To identify a crystal with an electron affinity of 1.6 eV (tolerance 0.1 eV) among 9 films with (11-20) faces, revPBE+D3(BJ) calculations were run in CP2K for one candidate at a time. These calculations were performed on structures previously relaxed with PBE.

The table below gives the band gap for each candidate, as obtained in previous calculations.

| candidate | crystal structure | film | band gap (eV) |
|---|---|---|---|
| Al2AsP(11-20) | R3m | 7.9 Å | 1.4 |
| Al2GaIn2P5(11-20) | R3m | 6.0 Å | 0.7 |
| CdTe(11-20) | wurtzite | 7.0 Å | 2.0 |
| Cs2RbKI4(11-20) | – | 11 Å, K at the surface | 3.6 |
| AlB3N4(11-20) | P3m1 | 4.1 Å | 1.8 |
| AlGaO3(11-20) | R-3 | 4.9 Å | 2.0 |
| InN(11-20) | wurtzite | 3.6 Å | 1.2 |
| InBP2(11-20) | R3m | 3.7 Å | 1.2 |
| InAlN2(11-20) | P3m1 | 6.7 Å | 1.2 |

The choice was guided by earlier results for films with (11-20) faces, in which a larger band gap mostly went with a smaller electron affinity.

1. The initial candidate, InAlN2(11-20), gave an electron affinity of 4.2 eV.
2. The result was too high, so a crystal with a larger band gap was chosen next: Cs2RbKI4(11-20), with a band gap of 3.6 eV. It gave 1.6 eV.

This crystal met the requirement, and the search ended after two runs.